The target is a Debye temperature of 536.0 K, within 10.0 K, among 12 crystals of space group P2_13. Each candidate is calculated in turn with PET-OMAD-S, using UPET. Earlier calculations give the mean nearest-neighbour distance of each candidate, as listed below.

```
candidate	mean nearest-neighbour distance (Å)
PdAsSe	2.47
CoAsS	2.27
CoSi	2.30
SnSO	2.29
ZrSO	2.24
CoSbS	2.36
IrSbS	2.46
TcSi	2.38
NiAsS	2.31
NiAsSe	2.40
AlPt	2.59
IrAsSe	2.46
```

For crystals of space group P2_13, earlier results show that the Debye temperature is mostly lower where the mean nearest-neighbour distance is larger. This rule guides which candidate comes next.

Starting with AlPt gives 323.3 K. The value is below the target. A candidate with a smaller mean nearest-neighbour distance, TcSi at 2.38 Å, gives 504.2 K. On a straight line through the previous two results, the target falls at a mean nearest-neighbour distance of about 2.34 Å. Next is CoSbS (2.36 Å), giving 448.2 K. The rule of thumb fails for CoSbS, whose result moved away from the target. The search continues with this in mind, as mean nearest-neighbour distance is not all that matters. With the result too low, CoAsS is chosen for its smaller mean nearest-neighbour distance of 2.27 Å. It returns 542.0 K. That value meets the target of 536.0 K, so this crystal is the one looked for.